Calculations with r2SCAN in VASP 6.6.1 determine the biaxial strain in the (10-10) plane that brings the volume per atom of TaGe2 (P6_222) to 15.0 Å³ within 0.1 Å³. Runs are possible only at -4.5, -3, -1.5 and 0 %.

At 0 %: 16.0 Å³. Current value: too high. Because stretching a crystal usually gives it more volume, the search moves to −3 % and obtains 15.4 Å³. A straight line through the last two runs reaches the target at about −5.0 %. The nearest available setting, −4.5 %, gives 15.1 Å³. That matches 15.0 Å³ within tolerance, and the search stops here, after three runs.